Finding the pressure that gives HfO2 (P4_2/nmc) a chosen volume per atom

The aim is to find the pressure at which HfO2 (P4_2/nmc) has a volume per atom of 10.727 Å³, to within 0.030 Å³. Each trial setting is calculated with PBEsol using VASP. Runs are available at 0, 2.5, 5 and 7.5 GPa and at no other settings.

We begin at 0 GPa and obtain 10.790 Å³.

The value obtained so far is too high. Since pressure lowers the volume per atom, the next run uses 2.5 GPa, which gives 10.663 Å³.

Since 0 GPa and 2.5 GPa are neighbours among the available settings and the target of 10.727 Å³ lies between their results, there is nothing further to try. Neither result is within the tolerance. The nearer one belongs to 0 GPa, at 10.790 Å³. Interpolating linearly between them, the target would be met at roughly 1.2 GPa.